The maximum atomic spin moment of crystals of three elements and the search for a match

Which of 14 crystals of three elements comes to a maximum atomic spin moment of 2.06 μB, within 0.10 μB, is found by calculating the candidates one after another with LDA in SIESTA 5.4.2. The atomic positions and cell shapes come from an earlier relaxation with rev-vdW-DF2, a different method from the one used for the values themselves. Earlier calculations already provide the density of states near the Fermi level of each candidate, as listed below.

```
candidate  structure  DOS within 0.2 eV of the Fermi level (states/eV per atom)
MnPSe3           R-3                                                      0.416
Mn2Ge2O5       P-3m1                                                      0.481
MnSnN2          P3m1                                                      0.491
V2Te3Se         P3m1                                                      0.522
CrPtSe4        P-3m1                                                      0.385
Mn2TeSe         P4mm                                                      0.683
MnGe2Te4         R3m                                                      0.421
Re2SeS3         P3m1                                                      0.831
FeSbSe4        P-6m2                                                      0.610
TaFeSe4        P-6m2                                                      0.695
Fe2TeSe         P4mm                                                      0.940
CrAsSe4         P2/m                                                      0.496
ReWS4          P-6m2                                                      0.622
CrPtS4          P2/m                                                      0.433
```

The choice of candidates is guided by what earlier results show for crystals of three elements: a higher density of states near the Fermi level usually comes with a smaller maximum atomic spin moment.

For CrPtSe4, tried first, the maximum atomic spin moment is 2.67 μB.

The last result lies above the target, which calls for a higher density of states near the Fermi level. The candidate Mn2Ge2O5, at 0.481 states/eV per atom, yields 2.62 μB.

Too high, so we move to a higher density of states near the Fermi level. The choice is FeSbSe4, whose density of states near the Fermi level is 0.610 states/eV per atom, and its result is 2.04 μB.

The target of 2.06 μB has now been reached closely enough, and this crystal ends the search after three runs.